We search 10 crystals of space group P312 for an elastic constant C33 of 387.7 GPa, with a tolerance of 10.0 GPa. Candidates are calculated one by one using PET-MAD-S 1.6 in UPET. Known values of the formation energy from earlier calculations are given for all candidates in the table below.

| candidate | formation energy (eV/atom) |
|---|---|
| NaCaLaCl6 | −2.5725 |
| LiZnAlF6 | −3.3140 |
| Nb6CN2 | −0.9148 |
| NaCaLaBr6 | −2.2719 |
| BaNaGaF6 | −3.4187 |
| Ta6CN2 | −0.9516 |
| V6CN2 | −0.9549 |
| BaLiGaF6 | −3.4609 |
| BaGaAgF6 | −2.9712 |
| Ta4CN | −0.8747 |

Within crystals of space group P312, earlier results show that the elastic constant C33 is mostly higher when the formation energy is higher. Candidates are chosen with this in mind.

First we calculate NaCaLaCl6: the elastic constant C33 is 33.2 GPa.

This is too low, so the next candidate has a higher formation energy: Ta4CN, with −0.8747 eV/atom. It gives 392.9 GPa.

The search ends with this crystal, which meets the target after two runs.